**The biaxial strain in the (10-10) plane that gives BaCuSb (P6_3/mmc) a chosen mean nearest-neighbour distance**

For BaCuSb (P6_3/mmc), the mean nearest-neighbour distance depends on biaxial strain in the (10-10) plane. The aim is a value of 2.9011 Å, within 0.0020 Å. The calculations are done with CHGNet 0.3.0+D3(BJ) in the chgnet package. The settings at which a calculation may be performed are restricted to 0, +0.5, +1 and +1.5 %.

The search begins at +1.5 %. There the value is 2.8920 Å. The first value was too low. It came from a setting at the end of the range. Every other setting lies on the same side. We try +0.5 % and get 2.9119 Å. The last two runs give a straight line. That line hits the target at roughly +1.04 %. So the next run is at +1 %. It yields 2.9024 Å. The search ends at +1 %. The value there is 2.9024 Å, which meets the target.